Tuning the mean nearest-neighbour distance of Ge3Sn (R3m) by biaxial strain in the (0001) plane

Calculations with SevenNet-0 in SevenNet 0.13.0 are used to find the biaxial strain in the (0001) plane that brings the mean nearest-neighbour distance of Ge3Sn (R3m) to 2.5587 Å, within 0.0005 Å. Calculations can be done at -1, -0.5, 0, +0.5 and +1 % and at no other setting.

The first value, obtained at 0 %, is 2.5531 Å.

It is known that stretching a crystal usually moves its atoms apart. With the current value too low, the search continues at +0.5 %, which yields 2.5560 Å.

The last two runs, joined by a straight line, point to about +0.97 %. At +1 %, the nearest setting available, the result is 2.5585 Å.

The search ends here, after three runs: +1 % gives 2.5585 Å, close enough to 2.5587 Å.

The following table gives each of these runs in order of execution.

| strain (%) | mean nearest-neighbour distance (Å) |
|---|---|
| 0 | 2.5531 |
| 0.5 | 2.5560 |
| 1 | 2.5585 |